# Search among crystals of space group P4/mmm for a chosen volume per atom

Among 13 crystals of space group P4/mmm, one is sought whose volume per atom lies within 1.00 Å³ of 7.98 Å³. Candidates are calculated one after the other, using PBE in VASP 6.6.1. For all candidates, the mean atomic mass is known in advance. It is listed here.

| candidate | mean atomic mass (u) |
|---|---|
| ScBSbP3 | 45 |
| PtB5 | 42 |
| GaSnH3 | 38 |
| DyMgF | 69 |
| TiGe4 | 68 |
| ScB2P3 | 27 |
| RbNa | 54 |
| Lu5Ta3 | 177 |
| TbGa2O3 | 58 |
| MgMoH4 | 21 |
| RbGeN | 57 |
| Ta2Si4B | 69 |
| HoSbTe3 | 134 |

Earlier data on crystals of space group P4/mmm link the mean atomic mass to the volume per atom. A higher mean atomic mass there mostly means a larger volume per atom. This directs the search.

The search starts with TiGe4. The result is 19.39 Å³. The result is above the target. The next candidate should have a lower mean atomic mass. GaSnH3, at 38 u, gives 11.98 Å³. A straight line through the last two results puts the target at a mean atomic mass of about 22 u. Of the candidates left, MgMoH4 comes nearest, with 21 u. It gives 7.66 Å³. That is close enough to 7.98 Å³. This crystal is the one looked for.